### A crystal with a specified maximum atomic spin moment from among crystals of space group P-3m1

The aim was to identify, among 15 crystals of space group P-3m1, a crystal whose maximum atomic spin moment is 1.118 μB to within 0.040 μB, with each candidate calculated in turn by PBE+D3(BJ) in VASP.

The mean nearest-neighbour distance of each candidate is known from earlier calculations and is listed in the following table.

```
candidate  mean nearest-neighbour distance (Å)
Li2VF6                                    1.80
Re2TeSe2S                                 2.51
Ti2VSnSe8                                 2.58
ZrVS4                                     2.46
Al2CuSnO6                                 1.91
HfVSe4                                    2.58
ZrVSe2S2                                  2.53
VPtSe4                                    2.51
Hf2VSnSe8                                 2.64
Al2CuSiO6                                 1.81
LiRu3S6                                   2.37
VSn3Se4S4                                 2.59
VWS4                                      2.37
Zr2VSnSe8                                 2.65
MnO2                                      1.92
```

Among crystals of space group P-3m1, a larger mean nearest-neighbour distance has mostly gone with a larger maximum atomic spin moment in earlier results, and the choice of candidates is guided by this.

Calculated first, VPtSe4 has a maximum atomic spin moment of 1.404 μB.

Being too high, this led us to a candidate with a smaller mean nearest-neighbour distance, namely VWS4 (2.37 Å), for which the calculation gives 0.719 μB.

On a linear estimate, the target should be met at a mean nearest-neighbour distance near 2.45 Å. ZrVS4, with a mean nearest-neighbour distance of 2.46 Å, is the nearest of the remaining crystals and gives 1.108 μB.

Since this lies within the tolerance, this crystal is the one that was looked for, and three runs were needed in all.